The aim of this search is to find the biaxial strain in the (110) plane at which the volume per atom of Al2CdS4 (I-4) reaches 22.8 Å³, within 0.1 Å³. Each run is a PBEsol calculation in GPAW 26.7.0. The set of settings for which runs can be carried out is fixed to -1, 0, +1 and +2 %.

The first run, at 0 %, gives 22.1 Å³. The current result is too low. Since stretching a crystal usually gives it more volume, the next setting is chosen on the side that corrects this, which is +2 %. It gives 22.7 Å³. This value matches 22.8 Å³ within the tolerance, which ends the search.